# Finding the biaxial strain in the (100) plane that sets the volume per atom of LuYSi2O7 (C2/m)

For LuYSi2O7 (C2/m), the biaxial strain in the (100) plane is changed until the volume per atom is 12.879 Å³, within 0.009 Å³. All runs are done with PET-OMat-S in UPET. Only the values -1.5, -1, -0.5 and 0 % can be sampled in the calculations.

At 0 %, the first run gives 12.995 Å³. The value is too high at this point. We moved to -0.5 %, since stretching a crystal usually gives it more volume. The new value is 12.936 Å³. A linear estimate from the last two runs puts the target near -0.98 %. The closest setting is -1 %. It gives 12.875 Å³. This result lies close enough to the target of 12.879 Å³. The search stops after three runs.